This search varies the biaxial strain in the (11-20) plane for InP (wurtzite). The target is a mean nearest-neighbour distance of 2.5027 Å, give or take 0.0020 Å. The calculations use PBEsol in GPAW 26.7.0. Calculations can be done for -3, -2, -1 and 0 % and for no other setting.

We start at −2 %. The result is 2.5141 Å. The value so far is too high. We know that stretching a crystal usually moves its atoms apart. This points to −3 % as the next setting. It gives 2.5036 Å. This result meets the target. The search stops after two runs.